Search for a density target among crystals with the rock-salt structure

Problem: which of 12 crystals with the rock-salt structure has a density of 14.01 g/cm³ within 0.40 g/cm³? The density is calculated one candidate at a time with PBE+SOC in VASP. The mean atomic mass of each candidate is already known and is listed below.

```
candidate  mean atomic mass (u)
TaC                          96
MgSe                         52
InAs                         95
PbTe                        167
HgTe                        164
TaN                          97
CaSe                         60
CdSe                         96
AgBr                         94
HfC                          95
AgCl                         72
BaS                          85
```

The choice is guided by earlier results for crystals with the rock-salt structure, in which a higher mean atomic mass was mostly accompanied by a higher density.

HfC is calculated first. Its density is 12.62 g/cm³. The result falls short of the target. The next candidate has a higher mean atomic mass: TaN (97 u), giving 14.96 g/cm³. The value is above the target, which calls for a lower mean atomic mass. TaC, at 96 u, gives 14.25 g/cm³. The tolerance is met, and this crystal is the one looked for. The search took three runs.